## Reaching a set density in GaInTe2 (I222) by changing the biaxial strain in the (010) plane

Target: a density of 5.95 g/cm³ for GaInTe2 (I222), with a tolerance of 0.01 g/cm³. We vary the biaxial strain in the (010) plane and calculate each case with MACE-MPA-0 in MACE. The available runs are at -2, -1, 0, +1 and +2 % only.

Starting from 0 %, we obtain 5.83 g/cm³. We are too low at the moment. We know that stretching a crystal usually lowers its density. That points to −1 %, which gives 5.89 g/cm³. From the last two runs, a straight line gives about −2.0 %. Closest available is −2 %, which gives 5.94 g/cm³. This is close enough to 5.95 g/cm³, within the tolerance. The search ends after three runs.